# Finding the pressure that gives LaCeRu4 (F-43m) a target lattice parameter a

Target: a lattice parameter a of 7.5023 Å for LaCeRu4 (F-43m), within 0.0100 Å. The pressure is varied. Runs use MACE-MPA-0 in MACE. Runs are available only at 0, 4, 8, 12 and 16 GPa.

At 16 GPa, the first run gives 7.4155 Å. The value so far is too low. Since pressure usually shortens the lattice parameters, the next setting is 12 GPa. It gives 7.4585 Å. The last two runs, joined by a straight line, point to about 7.9 GPa. The closest available setting is 8 GPa, which gives 7.5060 Å. This is within the tolerance. The search ends.

All runs are listed below in the order in which they were made.

```json
[
  {"pressure (GPa)": 16, "a (Å)": 7.4155},
  {"pressure (GPa)": 12, "a (Å)": 7.4585},
  {"pressure (GPa)": 8, "a (Å)": 7.5060}
]
```